At which biaxial strain in the (100) plane does the mean nearest-neighbour distance of YScGa4N6 (Cm) come to 1.9868 Å, within 0.0009 Å? Calculations with PET-OMAD-S, run in UPET 0.3.1, are used to find out. Results can only be obtained for -1.6, -0.8, 0, +0.8 and +1.6 %.

At −0.8 %, the first calculation gives 1.9766 Å. At this stage the result is too low. It is known that stretching a crystal usually moves its atoms apart, so the search moved to 0 %, which gave 1.9814 Å. A straight line through the last two runs reaches the target at about +0.90 %. The nearest available setting is +0.8 %, which gives 1.9862 Å. The result is within the tolerance, and no further runs are needed.